This workflow looks for the biaxial strain in the (111) plane that brings the mean nearest-neighbour distance of CdS (zinc blende) to 2.557 Å, allowing a deviation of 0.001 Å, and answers the question with PBE calculations in the unnamed plane-wave code. Runs are possible only at the following settings: -0.75, 0, +0.75 and +1.5 %.

Starting at +0.75 %, the workflow obtains 2.570 Å. It is known that stretching a crystal usually moves its atoms apart. With the value so far too high, the workflow continues on the side this indicates and calculates 0 %, which yields 2.566 Å. Since the last change helped but fell short, the setting is pushed further to -0.75 %. The result there is 2.558 Å. The result is within the tolerance, so the workflow accepts it and stops the search.